The question addressed here is which biaxial strain in the (0001) plane brings the mean nearest-neighbour distance of HfGaAu (P-6m2) to 2.7822 Å, to within 0.0070 Å, and it is answered by a series of PBE calculations with GPAW 26.7.0. Within the present set of calculations, the setting can take only the values 0, +1.5, +3 and +4.5 %, and values in between are not accessible.

A first calculation at 0 % gives a value of 2.7244 Å. As the current result is too low and stretching a crystal usually moves its atoms apart, the search continues on the side this indicates, with +1.5 %. That run gives 2.7598 Å. Fitting a straight line to the last two results suggests a setting of about +2.4 %. The run at +3 %, which is closest to this estimate, gives 2.7944 Å. The target of 2.7822 Å is bracketed by the results for +1.5 % and +3 %, two neighbouring settings, but both remain outside the tolerance. Of the two, +3 % comes closest with 2.7944 Å. Linear interpolation suggests that the target would be met at about +2.5 %.